# Locating the thickness of a film with (10-10) faces at which LiI (wurtzite) reaches a target band gap

Using GPAW 26.7.0 with PBE, we locate the thickness of a film with (10-10) faces at which LiI (wurtzite) reaches a band gap of 4.48 eV to within 0.02 eV. The available settings are limited to 4, 7.9, 11.9 and 15.8 Å.

We start at 11.9 Å and obtain 4.40 eV.

This is too low, and a single run does not show which way to go, so we add a run at 7.9 Å. It gives 4.48 eV. The search therefore ends after two runs, since the result falls within the tolerance.